At which pressure does AlIn2SbAs2 (P3m1) have a lattice parameter c of 10.4623 Å, to within 0.0100 Å? We address this with SCAN calculations in GPAW. Calculations could be carried out at 0, 2, 4 and 6 GPa and at no other settings.

A first calculation at 6 GPa returns 10.2790 Å. The value obtained so far is too low. Since pressure usually shortens the lattice parameters, the search moves to 4 GPa. This run gives 10.3737 Å. By a linear estimate, the target lies at roughly 2.1 GPa. The run is made at 2 GPa, the nearest available setting. It returns 10.4684 Å. The result falls within the tolerance. In total, the search took three runs.